## Search over the pressure for a desired Fermi velocity of InBSb2 (P3m1)

Which pressure gives InBSb2 (P3m1) a Fermi velocity of 5.239 ×10⁵ m/s, within 0.070 ×10⁵ m/s? To find out, we ran PBE calculations in the unnamed plane-wave code at several settings. The calculations are restricted to the following settings: 0, 1.5, 3, 4.5 and 6 GPa.

Starting at 0 GPa, we obtain 4.317 ×10⁵ m/s. Since the value from the first run is too low and that run already used the end of the range, every remaining candidate lies on one side. The next candidate, 3 GPa, gives 5.105 ×10⁵ m/s. The last step went the right way but not far enough, so the next run is at 4.5 GPa, further on. It gives 5.431 ×10⁵ m/s. Between 3 GPa and 4.5 GPa the result passes the target of 5.239 ×10⁵ m/s, but neither of these neighbouring settings lands within the tolerance. The best available result is 5.105 ×10⁵ m/s, from 3 GPa. Linear interpolation places the target at roughly 3.6 GPa.